We want the biaxial strain in the (001) plane at which CaSiO3 (cubic perovskite) has a band gap of 4.64 eV, to within 0.01 eV, and we find it with TPSS calculations in Quantum ESPRESSO. For the geometry, an earlier relaxation with HSE06 was used. Only -2.25, -1.5, -0.75 and 0 % are available as settings for the runs.

A first calculation at 0 % yields 4.46 eV.

The opening run sat at one end of the range of settings, and its value was too low. With only one direction left to explore, we move to -1.5 %, which produces 4.64 eV. That is close enough, and the search ends.